Which biaxial strain in the (0001) plane gives ZrTiNb2N4 (R3m) a strain normal to the plane of -1.9 %? We accept results within 0.2 %. The calculations use VASP 6.6.1 with r2SCAN. Only a fixed set of settings can be used. These are -2, -1, +1 and +2 %.

We start at -1 %. The result is 0.9 %.

With the value too high, and knowing that a crystal that is stretched in a plane usually gets thinner across it, we choose +2 %. This run gives -1.8 %.

This is close enough to -1.9 %. The search ends after two runs.